This search goes through 13 films with (010) faces to find an ionisation energy of 7.222 eV within 0.080 eV. The calculations use r2SCAN in VASP, one candidate at a time. We list the mean nearest-neighbour distance of the candidates in the table below. The values are taken from earlier calculations.

| candidate | crystal structure | film | mean nearest-neighbour distance (Å) |
|---|---|---|---|
| GeSnO4(010) | Cmmm | 10.0 Å | 1.93 |
| Zn2SnO4(010) | Pbam | 14.6 Å | 1.94 |
| Al3InN4(010) | Cm | 6.4 Å | 1.86 |
| AlIn2P3(010) | Cc | 10.5 Å | 2.41 |
| Ga3In2As5(010) | Cm | 8.2 Å | 2.48 |
| TaVO5(010) | P2_1/m | 5.6 Å | 1.77 |
| ScAl5N6(010) | C2/m | 8.8 Å | 1.95 |
| Al4SbAs3(010) | Cm | 8.2 Å | 2.46 |
| AlAgO2(010) | Pna2_1 | 3.4 Å | 1.81 |
| Al2In3As3P2(010) | Cm | 8.3 Å | 2.43 |
| TaTlS3(010) | Pnma | 6.9 Å | 2.41 |
| GeSn2N4(010) | P2_1/m | 6.6 Å | 1.88 |
| Ta2O5(010) | Cmmm | 6.5 Å | 1.93 |

We rely on a trend found in earlier results for films with (010) faces. A larger mean nearest-neighbour distance there mostly comes with a lower ionisation energy. This trend informs which candidate to try. The first candidate is AlIn2P3(010), with an ionisation energy of 5.545 eV. The result is below the target. A smaller mean nearest-neighbour distance is chosen next: TaVO5(010), with 1.77 Å, which gives 7.235 eV. This crystal is the one that was sought. Its value matches the target of 7.222 eV within the tolerance.